The question is which of 10 crystals of space group P2/m that contain platinum has a Debye temperature of 301.1 K, within 3.0 K. I calculate the Debye temperature with SevenNet-0 in SevenNet 0.13.0, one candidate at a time. From earlier calculations, the candidates have the following values of mean nearest-neighbour distance.

| candidate | mean nearest-neighbour distance (Å) |
|---|---|
| MnNi2Pt | 2.565 |
| FeNiPtIr | 2.616 |
| Fe4Ni5Pt | 2.474 |
| Ni2PdPt | 2.627 |
| Cu2AgPt | 2.684 |
| CoNi2Pt | 2.559 |
| MnFeNiPt | 2.558 |
| Fe2Ni4CuPt | 2.473 |
| FeNi2Pt | 2.580 |
| Fe2NiPt3 | 2.577 |

I let earlier results for crystals of space group P2/m that contain platinum guide the choice. In those, the Debye temperature is mostly lower where the mean nearest-neighbour distance is larger. FeNiPtIr goes first, at 268.7 K. Since the result lies below the target, I pick MnNi2Pt, whose mean nearest-neighbour distance is smaller at 2.565 Å. It gives 302.2 K. This meets the target 301.1 K within the tolerance, and the search ends with this crystal.